For NbW3 (Cmmm), runs with PW91 in SIESTA were used to locate the biaxial strain in the (001) plane that gives a density of 16.66 g/cm³ ± 0.05 g/cm³. Calculations are available only at the following settings: -3, -1.5, 0, +1.5 and +3 %.

The run at +1.5 %, the first of the series, gives 15.86 g/cm³. As stretching a crystal usually lowers its density, and the value obtained so far was too low, the search continued with −1.5 %. The result was 16.39 g/cm³. On a straight line through the last two results, the target lies at approximately −3.0 %. At −3 %, the closest available setting, the value is 16.66 g/cm³. This is within the tolerance, and the search ends here.